Search over biaxial strain in the (11-20) plane for a chosen mean nearest-neighbour distance of Cd4Hg2SeS5 (P3m1)

Question: at which biaxial strain in the (11-20) plane does the mean nearest-neighbour distance of Cd4Hg2SeS5 (P3m1) reach 2.5993 Å, within 0.0020 Å? I answer it with r2SCAN calculations in the unnamed plane-wave code. Runs are possible at 0, +1.5, +3 and +4.5 % only, so I have to work with those points.

Run 1, at +1.5 %, gives 2.5723 Å.
The value so far is too low. Since stretching a crystal usually moves its atoms apart, I moved to +4.5 %, which gives 2.6000 Å.
That is inside the tolerance, and I need no further runs.
For exactly 2.5993 Å, interpolation between the runs gives a setting of about +4.42 %.